This search looked for a maximum zone-centre phonon frequency without LO shift of 829.28 cm⁻¹, within 20.00 cm⁻¹, among 9 crystals of space group Amm2. The maximum zone-centre phonon frequency without LO shift was computed candidate by candidate with MACE-MPA-0 in MACE. The table below gives the known mean atomic mass of every candidate.

```
candidate     mean atomic mass (u)
ZrHf2NbO8                       56
BaNb6O16                        41
FeCoP                           49
Hf2Ga3Au3                      145
Ag3Au3Sn2                      144
Ga4P3N                          48
NbSn2BiO6                       64
Al2GaInSbAs3                    73
NbPb2BiO6                       81
```

Earlier results for crystals of space group Amm2 showed that those with a higher mean atomic mass mostly had a lower maximum zone-centre phonon frequency without LO shift. This trend guided the choice of candidates.

Candidate 1, ZrHf2NbO8, gave a maximum zone-centre phonon frequency without LO shift of 660.18 cm⁻¹. Too low. A lower mean atomic mass was sought, and BaNb6O16, at 41 u, gave 830.33 cm⁻¹. It matched 829.28 cm⁻¹ within the tolerance, which identified it as the crystal looked for. The search took two runs.